### Selecting a crystal from crystals of space group Amm2 by its volume per atom

The task is to identify, among 9 crystals of space group Amm2, a crystal whose volume per atom equals 32.87 Å³ within 0.70 Å³. Calculations are performed with PBEsol in VASP 6.6.1 for one candidate at a time. To guide the search, we use the mean atomic mass, which is known for each candidate and is shown below.

<table>
<tr><th>candidate</th><th>mean atomic mass (u)</th></tr>
<tr><td>In2IBr</td><td>109.1</td></tr>
<tr><td>CuPt</td><td>129.3</td></tr>
<tr><td>Ag3Ru3Mo2</td><td>102.3</td></tr>
<tr><td>SrTi2PbO6</td><td>48.7</td></tr>
<tr><td>Zr2HfGeO8</td><td>46.8</td></tr>
<tr><td>Cs2Y2Hg2SeS5</td><td>90.3</td></tr>
<tr><td>Ti3Ag5</td><td>85.4</td></tr>
<tr><td>Zr2AlIn2CdNi4</td><td>78.6</td></tr>
<tr><td>GaIn5N6</td><td>60.7</td></tr>
</table>

Since earlier results for crystals of space group Amm2 show a larger volume per atom mostly accompanying a higher mean atomic mass, this relation serves as a guide in the search.

1. The search starts with Cs2Y2Hg2SeS5, whose volume per atom is calculated to be 28.36 Å³.
2. This is too low, so the next candidate should have a higher mean atomic mass. We choose In2IBr, whose mean atomic mass is 109.1 u, and obtain 32.63 Å³.

The crystal therefore matches the target within the tolerance and is the one the search was looking for.